Screening point defects in crystals that contain oxygen by maximum gap near the Fermi level

I have 16 point defects in crystals that contain oxygen to choose from and want one with a maximum gap near the Fermi level of 0.998 eV, within 0.100 eV. The maximum gap near the Fermi level is calculated with AM05 in SIESTA 5.4.2, candidate by candidate. I start from the distance to the site's neighbours of each candidate, known from earlier calculations:

| candidate | crystal structure | defect | mean distance to neighbours (Å) |
|---|---|---|---|
| Ba3Nb2O8 | R-3m | Ta-doped, cell of 26 atoms | 1.852 |
| BaSnO3 | cubic perovskite | Sr-doped, cell of 40 atoms | 2.902 |
| Na3CuO2 | Ibam | Ca-doped, cell of 24 atoms | 2.300 |
| HfO2 | P4_2/nmc | Ta-doped, −2% biaxial strain in the (001) plane, cell of 24 atoms | 2.001 |
| Sr2TaAlO6 | Fm-3m | 8.33% S | 2.340 |
| MgZn2CdO4 | Pmm2 | In-doped, −3% biaxial strain in the (100) plane, cell of 32 atoms | 2.089 |
| SrTiO3 | Amm2 | 16.7% Nb | 1.973 |
| ZnO | zinc blende | Pd-doped, cell of 32 atoms | 2.146 |
| Li3CrO4 | Pmn2_1 | 6.25% F | 1.908 |
| ZnBeO2 | I-42d | Al-doped, cell of 32 atoms | 1.840 |
| SiGeO4 | Cmmm | 12.5% Ga, −2.25% biaxial strain in the (001) plane | 1.918 |
| SiGe3O8 | P2/m | 12.5% F | 2.244 |
| Cu2O | Pn-3m | H-doped, cell of 24 atoms | 1.594 |
| PtGeO3 | Cc | 25% Ga | 2.037 |
| WMoO4 | – | Nb-doped, sheet, cell of 36 atoms | 2.072 |
| ZnWO4 | P2/c | Hf-doped, cell of 24 atoms | 2.083 |

I choose the next candidate using a trend from earlier results: in point defects in crystals that contain oxygen, a larger distance to the site's neighbours mostly comes with a smaller maximum gap near the Fermi level. For Al-doped ZnBeO2, the first crystal I calculate, the result is 2.865 eV. Too high, so the next candidate should have a larger distance to the site's neighbours. I pick SiGe3O8 with 12.5% F, with 2.244 Å, which gives 0.247 eV. The linear estimate from the last two results is a distance to the site's neighbours of about 2.128 Å. Among the remaining crystals, Pd-doped ZnO with 2.146 Å is nearest, and its result is 0.397 eV. Fitting a straight line through the two latest results, I estimate a distance to the site's neighbours of about 1.753 Å. No remaining crystal is closer than Ta-doped Ba3Nb2O8, with 1.852 Å, which gives 4.649 eV. A straight line through the last two results puts the target at a distance to the site's neighbours of about 2.104 Å. Of the crystals left, In-doped MgZn2CdO4 comes nearest, with 2.089 Å, and it gives 0.747 eV. From the last two results, a straight line suggests a distance to the site's neighbours near 2.074 Å. I take Nb-doped WMoO4, the nearest of those left at 2.072 Å, and obtain 0.966 eV. This is the crystal I was looking for, so the search ends here.